We look for the pressure at which CaC2 (I4/mmm) has a minimum direct gap of 2.055 eV, within 0.020 eV. The runs use PBEsol+D3(BJ) in Quantum ESPRESSO. The calculations are restricted to the settings 0, 2, 4, 6 and 8 GPa.

The search begins at 2 GPa, where the value is 1.965 eV. Since the value is below the target and one run gives no direction, the next run is at 0 GPa. The result is 2.053 eV. The tolerance is met, so no further run is needed.